The task in this exercise is to find the pressure that brings the band gap of Al2SbP (R3m) to 0.647 eV, to within 0.020 eV, using r2SCAN+SOC as implemented in VASP. These values were computed on structures relaxed beforehand with r2SCAN. Calculations are available only at the following settings: 0, 2, 4, 6 and 8 GPa.

A first calculation at 2 GPa returns 0.545 eV. So far the value is below the target. A second point at 6 GPa gives 0.357 eV. The linear estimate from the last two runs is about −0.2 GPa. Taking the nearest setting, 0 GPa, we find 0.643 eV. With this result inside the tolerance, the search ends after three runs.

For reference, all runs from this exercise are collected here in the order they were carried out.

| pressure (GPa) | band gap (eV) |
|---|---|
| 2 | 0.545 |
| 6 | 0.357 |
| 0 | 0.643 |